## The shear modulus of crystals that contain oxygen and the search for a target value

Which of 12 crystals that contain oxygen has a shear modulus of 32 GPa, within 3 GPa? To answer this, candidates are calculated one after another with PBEsol in Quantum ESPRESSO. The table below lists the formation energy of every candidate, taken from earlier calculations.

| candidate | structure | formation energy (eV/atom) |
|---|---|---|
| CaZn3O4 | Pm-3m | −1.71 |
| Ti2N2O | Cmc2_1 | −1.91 |
| GeO2 | I-42d | −1.67 |
| BAsO4 | I-4 | −1.71 |
| MgCdGe2O6 | R3 | −1.87 |
| InHO2 | Pmn2_1 | −1.51 |
| TlNO3 | R3m | −0.66 |
| Ba2NbAlO6 | Fm-3m | −3.06 |
| GaBiO3 | cubic perovskite | −1.42 |
| Si2As2O | Cmc2_1 | −0.69 |
| CaO | rock salt | −3.05 |
| MgZnAl2Ga2O8 | Imm2 | −2.45 |

The next candidate was chosen using a trend from earlier results for crystals that contain oxygen: a higher formation energy mostly goes with a lower shear modulus.

CaZn3O4 is calculated first, with a result of 78 GPa. The result is above the target, so we choose a crystal with a higher formation energy, namely TlNO3 (−0.66 eV/atom). It gives 5 GPa. Too low, so a crystal with a lower formation energy is tried: InHO2, at −1.51 eV/atom, which gives 67 GPa. Because this is too high, we move to a higher formation energy and calculate Si2As2O, whose formation energy is −0.69 eV/atom. This gives 30 GPa. This is within the tolerance, and the search ended after four runs with this crystal.